To find where the lattice parameter a of MgTiO3 (P4mm) equals 3.64 Å within 0.01 Å, we vary the pressure and calculate each setting with SCAN in VASP 6.6.1. We compute this quantity only at 0, 5, 10 and 15 GPa.

At 0 GPa, the calculation yields 3.69 Å.

With the current value too high, we turn to 10 GPa, because pressure usually shortens the lattice parameters. This run yields 3.66 Å.

Drawing a straight line through the two latest results places the target at about 16.7 GPa. At the nearest setting, 15 GPa, we find 3.64 Å.

With this value inside the tolerance around the target of 3.64 Å, the search concludes.